Calculations with LDA in Quantum ESPRESSO are used to find the biaxial strain in the (0001) plane at which VC (WC type) has a volume per atom of 8.83 Å³, within 0.03 Å³. Runs are available only at the following settings: -2, -1, 0, +1 and +2 %.

Starting at +1 %, the run returns 8.94 Å³. The current value is too high. Since stretching a crystal usually gives it more volume, the next run uses -1 %, which gives 8.68 Å³.

From the last two runs, a linear estimate places the target at about +0.2 %. At 0 %, the nearest setting available, the result is 8.81 Å³. The target of 8.83 Å³ is met within the tolerance after three runs.